### Adjusting thickness of a film with (101) faces to reach a chosen mean nearest-neighbour distance in FePt (P4/mmm)

Goal: a mean nearest-neighbour distance of 2.6425 Å (tolerance 0.0020 Å) for FePt (P4/mmm), by adjusting the thickness of a film with (101) faces. Method: MACE-MPA-0 in MACE 0.3.16. Only the settings 4.4, 6.5, 8.7 and 10.9 Å are open to me for calculations.

Starting point: 4.4 Å, result 2.5820 Å. I started at the end of the available range and got a value that was too low. That leaves only the settings on one side, and I continued with 8.7 Å, which gave 2.6434 Å. The result lies within the tolerance of the target, so no further runs are needed.